We want to find the strain along [001] under uniaxial stress at which Nb2O5 (C2/m) has an effective electron mass of 0.594 mₑ, within 0.009 mₑ. The runs are done with r2SCAN, using VASP. We should keep in mind that runs can only be made at the following settings: -1.2, 0, +1.2 and +2.4 %.

We begin at +2.4 % and obtain 0.775 mₑ. With the first run at one end of the range and its value too high, there is only one direction left to search. 0 % comes next and yields 0.654 mₑ.

If we draw a straight line through the last two points, it meets the target near -1.2 %. We take -1.2 %, the closest setting we have, and obtain 0.596 mₑ. That lies within the tolerance of the target, so the search ends here.